**Tuning the transverse strain of FeNi (R-3m) by strain along [0001] under uniaxial stress**

Using MACE with MACE-MPA-0, runs at several values of the strain along [0001] under uniaxial stress are made until the transverse strain of FeNi (R-3m) is within 0.03 % of −0.14 %. Runs are available only at the following settings: -1, -0.5, +0.5 and +1 %.

The first run, at −0.5 %, gives 0.14 %. Going to +0.5 % is the natural next step, because the value is too high and a crystal that is stretched in one direction usually shrinks across it. The run at +0.5 % gives −0.13 %. The result lies within the tolerance, and the search is finished.